## Required share of Se replaced by S for a target band gap in Ge2SnPbSe4 (Pm)

This memo tracks a search on Ge2SnPbSe4 (Pm). The share of Se replaced by S is varied until the band gap is 1.10 eV within 0.02 eV. All runs use optB86b-vdW in VASP 6.6.1. Geometry relaxation was done with a different method, rVV10, before these calculations. We can run at 0, 25, 50, 87.5 and 100 % and at no other setting.

We begin at 25 % and get 0.77 eV.

Too low. The direction is not yet known. A probe at 50 % gives 0.86 eV.

The change helped but fell short. A run further out, at 100 %, gives 1.09 eV.

The result is close enough to 1.10 eV. The search ends here, after three runs.